The target is a change in volume per atom of -2.67 % for Al3Pt2 (P-3m1), within 0.30 %. I varied the pressure and calculated each setting with PET-OMat-S in UPET. Any run would have to use one of 4, 8, 12 and 16 GPa.

Starting at 16 GPa, I got -8.30 %. My first run sat at the very end of the available settings. Its value came out too low. So the search can only move in one direction. I ran 8 GPa next. The result is -4.64 %. A straight line through the last two runs reaches the target at about 3.7 GPa. The nearest available setting is 4 GPa, which gives -2.48 %. That is within the tolerance, so the search stops here.

For reference, this is the full list of runs in order.

```
pressure (GPa)	change in volume (%)
16	-8.30
8	-4.64
4	-2.48
```